We want to find the biaxial strain in the (110) plane at which PrAl2Au2 (P4/nmm) has a mean nearest-neighbour distance of 2.6730 Å, within 0.0010 Å. The runs are done with PBEsol in VASP 6.6.1. Keep in mind that calculations are available only at -1.5, -0.75, 0, +0.75 and +1.5 %, so the answer has to be one of these settings.

The first run, at 0 %, gives 2.6848 Å. So far the result is too high. Recall that stretching a crystal usually moves its atoms apart. Following that, we try −0.75 % next and obtain 2.6728 Å.

The result lies within the tolerance, and we are done. An interpolation between the calculated points puts the exact value of 2.6730 Å at roughly −0.738 %.